Which of 12 crystals of three elements has a minimum direct gap of 2.58 eV, within 0.10 eV? To answer this, the minimum direct gap of one candidate after another is calculated with PBEsol in VASP 6.6.1.

The formation energy of each candidate is already known from earlier calculations and is listed in the table below.

```
candidate,formation energy (eV/atom)
CuAgBr2 (R3m),-0.3428
HfGeO3 (R3m),-2.5938
BaHCl (P6_3/mmc),-1.6064
Al3BiAs2 (Imm2),-0.2214
Pb5Te2Se3 (C2/m),-0.4640
Ga2AsP (I-42d),-0.3576
LiAuS2 (Pnnm),-0.5185
Al4As3P (P-4m2),-0.4650
Ca2AsBr (R-3m),-1.6168
TiSnO4 (C2),-2.1921
LaLuSe3 (C2/m),-1.7846
AlGa3Sb4 (R3m),-0.1177
```

In earlier results for crystals of three elements, candidates with a higher formation energy have mostly had a smaller minimum direct gap. This is used here to narrow the choice. Starting with AlGa3Sb4, we obtain 0.17 eV. The result lies below the target, so the next choice is TiSnO4, with a lower formation energy of -2.1921 eV/atom. This gives 2.29 eV. Joining the last two results with a straight line points to a formation energy of about -2.4759 eV/atom. Among those still untried, HfGeO3 (-2.5938 eV/atom) is nearest, and its result is 3.58 eV. After three runs, the search ends without a match. The results so far, taken together with the rule that guided the search, indicate that the wanted crystal should have a formation energy between -2.5938 eV/atom and -2.1921 eV/atom. None of the untried candidates falls in that range, however. The closest result was that of TiSnO4, at 2.29 eV.